**Searching crystals that contain palladium for a chosen bulk modulus**

We look for a crystal among 13 crystals that contain palladium with a bulk modulus of 170 GPa. A deviation of up to 5 GPa is accepted. Each candidate is calculated separately with UPET at the PET-OMat-S level. For each candidate, the mean nearest-neighbour distance is known from earlier calculations. The table lists these values.

```
candidate   structure  mean nearest-neighbour distance (Å)
Y2CdPdSn4      P4/mmm                                 3.16
PdPtGe          I-4m2                                 2.55
CoPdRu2Si8       P2/m                                 2.38
PdPt7Se8           Pm                                 2.46
Co3NiPd2O6       C2/m                                 1.92
CoPdSiGe         Pmm2                                 2.40
Ni6PdPt        P4/mmm                                 2.57
Sr2Pd3Pt         R-3m                                 2.95
Al4AuPd          Cccm                                 2.66
PdPt3Si3Ge         Pm                                 2.45
PdSnSb2           R3m                                 2.69
Co3Pd            R-3m                                 2.50
CoPdPt2Si4         Pm                                 2.37
```

For crystals that contain palladium, earlier results link mean nearest-neighbour distance and bulk modulus. As the mean nearest-neighbour distance rises, the bulk modulus usually falls. The choice follows that link.

The first candidate is PdPtGe. Its bulk modulus comes out as 155 GPa. The value falls short. PdPt3Si3Ge has a smaller mean nearest-neighbour distance, namely 2.45 Å. We calculate it and get 156 GPa. Since the value is too low, we look for a smaller mean nearest-neighbour distance. CoPdPt2Si4 has 2.37 Å. It gives 171 GPa. This is the crystal the search was after. It took three runs to find it.